The search looks among 10 films with (10-10) faces for one with an electron affinity of 3.3 eV, within 0.1 eV. Each candidate is calculated in turn with PBE in Quantum ESPRESSO.

Earlier calculations give the band gap of each candidate. The table below lists them.

| candidate | crystal structure | film | band gap (eV) |
|---|---|---|---|
| CdSn2Te3(10-10) | P-3m1 | 7.8 Å | 0.53 |
| Al3In3Sb2AsP3(10-10) | P31m | 12.6 Å | 0.67 |
| AlGa5N6(10-10) | P31m | 14.4 Å | 1.95 |
| CuCl(10-10) | wurtzite | 10.0 Å | 1.28 |
| SiGe3(10-10) | P6_3mc | 3.5 Å, H-capped | 1.63 |
| CsCdBr3(10-10) | P6_3/mmc | 20.5 Å | 2.98 |
| CdTe(10-10) | – | 12 Å, Te at the surface | 1.18 |
| CsInI2(10-10) | P-3m1 | 4.5 Å | 2.30 |
| AlGa2In3N6(10-10) | P31m | 5.1 Å | 0.59 |
| Cd3Te2Se(10-10) | – | 12 Å, Se at the surface | 1.07 |

Among films with (10-10) faces, a larger band gap mostly goes with a smaller electron affinity, according to earlier results. The search made use of this. First, CdSn2Te3(10-10) is tried. It gives an electron affinity of 4.1 eV. The result is too high. The next crystal, SiGe3(10-10), has a larger band gap of 1.63 eV. It yields 3.3 eV. This crystal is the one sought. The search needed two runs in total.